## Setting the effective hole mass of WMoSeS3 (P3m1) by strain along [1-100] under uniaxial stress

Objective: find the strain along [1-100] under uniaxial stress at which the effective hole mass of WMoSeS3 (P3m1) reaches 0.834 mₑ, within 0.004 mₑ. Method: GFN1-xTB calculations in tblite. The accessible settings are limited to -3, -1.5, 0, +1.5 and +3 %.

Run 1 at 0 %: 0.786 mₑ. The value is too low, and the direction of change is not yet known. A second run at +3 % gives 0.753 mₑ. A straight line through the last two runs reaches the target at about −4.4 %. The nearest available setting is −3 %, which gives 0.834 mₑ. This satisfies the tolerance, so no further runs are needed. Total: three runs.

The table below lists every run described above, in order of execution.

```
strain (%),hole mass (mₑ)
0,0.786
3,0.753
-3,0.834
```